Which of 9 crystals of space group P-3m1 has a mean nearest-neighbour distance of 2.264 Å, within 0.020 Å? We calculate the mean nearest-neighbour distance with PBEsol in the unnamed code, one candidate at a time.

Known in advance: the mean atomic mass of each candidate. Here it is:

| candidate | mean atomic mass (u) |
|---|---|
| CrMo3N4 | 49.48 |
| Zr4Al2CN | 55.61 |
| BaCd2As2 | 102.40 |
| Ti3C2N | 30.27 |
| ZnIn2Ni | 88.43 |
| Sr3TaNb2O9 | 51.57 |
| TlIr2Sn2 | 165.25 |
| MgSc2HfO6 | 38.87 |
| SrCd2P2 | 74.88 |

Earlier results for crystals of space group P-3m1 show that a higher mean atomic mass mostly goes with a larger mean nearest-neighbour distance. This guides the choice.

The first candidate is Sr3TaNb2O9. Its mean nearest-neighbour distance comes out at 2.164 Å. Too low. We move to a higher mean atomic mass and pick SrCd2P2, whose mean atomic mass is 74.88 u. This gives 2.708 Å. A straight line through the last two results reaches the target at a mean atomic mass near 55.85 u. The closest candidate still left is Zr4Al2CN (55.61 u), which gives 2.443 Å. Result: no match. By the search rule and the data so far, the mean atomic mass should lie between 51.57 u and 55.61 u. The remaining candidates all fall outside this range. Closest result: Sr3TaNb2O9, with 2.164 Å.